Selecting from crystals that contain palladium a crystal of given Fermi velocity

The task is to find one of 13 crystals that contain palladium whose Fermi velocity is 9.842 ×10⁵ m/s, within 0.300 ×10⁵ m/s. The Fermi velocity is obtained from calculations with revPBE in GPAW 26.7.0, made for a single candidate at a time. The geometries on which these values rest were obtained earlier by relaxation with PBEsol.

The candidates are listed below together with their mean atomic mass, which is known already.

<table>
<tr><th>candidate</th><th>mean atomic mass (u)</th></tr>
<tr><td>Co3Pd (P-6m2)</td><td>71</td></tr>
<tr><td>MnPd (P4/mmm)</td><td>81</td></tr>
<tr><td>FePd (CsCl type)</td><td>81</td></tr>
<tr><td>Pd2Pt (P-3m1)</td><td>136</td></tr>
<tr><td>NiPd (P-3m1)</td><td>83</td></tr>
<tr><td>HgPd (P4/mmm)</td><td>154</td></tr>
<tr><td>Fe3Pd (P-6m2)</td><td>68</td></tr>
<tr><td>MnFeNiPd (P3m1)</td><td>69</td></tr>
<tr><td>ZnPd (P4/mmm)</td><td>86</td></tr>
<tr><td>FeCoNiPd (Pmmm)</td><td>70</td></tr>
<tr><td>FePd (P4/mmm)</td><td>81</td></tr>
<tr><td>InPd (R-3m)</td><td>111</td></tr>
<tr><td>Ni3Pd (P-6m2)</td><td>71</td></tr>
</table>

In earlier results for crystals that contain palladium, the mean atomic mass and the Fermi velocity have mostly risen together, so that a higher mean atomic mass points to a higher Fermi velocity. This serves as a guide for the search.

The search starts with MnPd, and the result is 5.698 ×10⁵ m/s. This is too low, so a crystal with a higher mean atomic mass comes next: InPd, whose mean atomic mass is 111 u. It gives 8.380 ×10⁵ m/s. A linear estimate through the last two points gives a mean atomic mass of about 127 u for the target. The remaining candidate closest to this is Pd2Pt, with 136 u, and the calculation gives 3.050 ×10⁵ m/s. That Pd2Pt moves the result away from the target runs against the rule of thumb and indicates that more than the mean atomic mass is involved. The search continues from here. Being too low, this points towards a higher mean atomic mass. The candidate HgPd, with a mean atomic mass of 154 u, gives 9.948 ×10⁵ m/s. With this value inside the tolerance, the crystal in question has been found.